In this example we had 12 crystals that contain selenium and wanted to find one with an effective electron mass of 0.08 mₑ, within 0.01 mₑ. We calculated the effective electron mass with PBE in the unnamed plane-wave code, one candidate at a time. Earlier calculations had given us the minimum direct gap for each candidate. The table below lists them.

```
candidate   structure  minimum direct gap (eV)
Pb6TeSe4S       P-6m2                     0.89
Mg2TeSe         P-6m2                     1.27
Cd5TeSe4        I-4m2                     0.37
Mg5ZnSe6           R3                     2.27
CaSe        rock salt                     3.00
ZnPb3Se3S         R3m                     1.48
Ga2CdSe4          I-4                     1.34
Rb5NaSe3        P-62m                     1.08
MgMnSe2         Fd-3m                     0.88
Mg6ZnSe7         R-3m                     1.40
Hg4GeSnSe8         C2                     0.32
La4Se3N2         Pnnm                     1.46
```

From earlier results we knew that, for crystals that contain selenium, the effective electron mass mostly rose with the minimum direct gap. So when we needed a larger effective electron mass, we looked at candidates with a larger minimum direct gap.

The first candidate was ZnPb3Se3S, and its effective electron mass came out as 0.32 mₑ.

This was too high, so next we chose a crystal with a smaller minimum direct gap: MgMnSe2, whose minimum direct gap is 0.88 eV. It gave 0.27 mₑ.

Since the value was too high, the next candidate needed a smaller minimum direct gap. We took Cd5TeSe4 (0.37 eV), which gave 0.05 mₑ.

At this point the search stopped without a match. Based on the results so far and the rule that guided the search, the crystal we wanted should have had a minimum direct gap between 0.37 eV and 0.88 eV, but none of the untried candidates fell in that range. The closest result came from Cd5TeSe4, with 0.05 mₑ.